The question is which of 14 crystals that contain hafnium reaches a density of 7.38 g/cm³ to within 0.30 g/cm³. Candidates are calculated one after another with rev-vdW-DF2 in VASP 6.6.1. The candidates with their known mean atomic mass are as follows.

```
candidate  structure  mean atomic mass (u)
Hf2TeSe2S       P3m1                112.43
HfTaTe4         P2/m                144.97
HfTa3C4       I4/mmm                 96.17
HfSnSe2S2      P-3m1                 86.54
HfSi2         P6/mmm                 78.22
HfCl3          P-31m                 71.21
ZrHfCl8           P2                 55.33
HfTaNbSe6       P3m1                102.91
Na2HfSnO4         Cm                 50.90
HfCl3            R-3                 71.21
HfCo       CsCl type                118.71
HfTeSe          C2/m                128.35
Hf2TiS6        P-3m1                 66.36
HfSn2SeS5       P3m1                 72.80
```

The choice is guided by earlier results for crystals that contain hafnium: in most of them, a higher mean atomic mass is accompanied by a higher density.

First to be calculated is HfSnSe2S2, with 6.02 g/cm³. Since the value lies below the target, HfTaNbSe6 is chosen for its higher mean atomic mass of 102.91 u. Its result is 7.55 g/cm³. The result matches the target of 7.38 g/cm³, so this crystal is the one looked for, found after two runs.